The goal is a strain normal to the plane of −0.62 % for Si (P6_3/mmc), with a tolerance of 0.10 %. We vary the biaxial strain in the (10-10) plane and calculate each case with PBE in GPAW. The available settings are limited to -3, -1.5, +1.5 and +3 %. Other settings cannot be computed.

The search begins at −1.5 %, and this run gives 0.72 %. Here the result is too high. Since a crystal that is stretched in a plane usually gets thinner across it, we can tell where to look rather than guess. The next run uses +3 %, and it yields −1.24 %.

A straight line through the last two runs reaches the target at about +1.6 %. The nearest available setting is +1.5 %, which gives −0.65 %. That is close enough to −0.62 %, and we can stop here.

For reference, all of these runs are collected in the table that follows. They appear in the order in which they were carried out.

| strain (%) | normal strain (%) |
|---|---|
| −1.5 | 0.72 |
| 3 | −1.24 |
| 1.5 | −0.65 |